We search 11 crystals of space group P-62m that contain sulfur for a crystal whose band gap is 0.960 eV to within 0.060 eV. Each candidate is calculated separately with PBE, using VASP 6.6.1.

The following table collects the volume per atom of the candidates, as obtained in earlier calculations.

| candidate | volume per atom (Å³) |
|---|---|
| Ba2H3S6N | 22.2 |
| K5CuS3 | 32.8 |
| K4GeCS6 | 29.3 |
| Lu3CuTe2S3 | 36.5 |
| Mg6Te3SeS2 | 22.8 |
| CaMgCuS3 | 21.0 |
| Sc3CuTe2S3 | 33.2 |
| Ti3P2S3 | 16.9 |
| Al3CuTe2S3 | 28.4 |
| Na2OsS4 | 20.6 |
| CaMgCdS3 | 23.1 |

The choice is guided by earlier results for crystals of space group P-62m that contain sulfur, in which a larger volume per atom mostly goes with a larger band gap. Starting with Ti3P2S3, we obtain 0.000 eV. Since the result is below the target, the next candidate should have a larger volume per atom. We choose Al3CuTe2S3 (28.4 Å³), which gives 0.000 eV. The value is too low. Lu3CuTe2S3, whose volume per atom is larger at 36.5 Å³, comes next and gives 1.543 eV. We next take Sc3CuTe2S3, whose volume per atom of 33.2 Å³ is closest to the linear estimate of 33.4 Å³ from the last two results. It gives 0.923 eV. The result is within the tolerance, so this is the crystal we were looking for.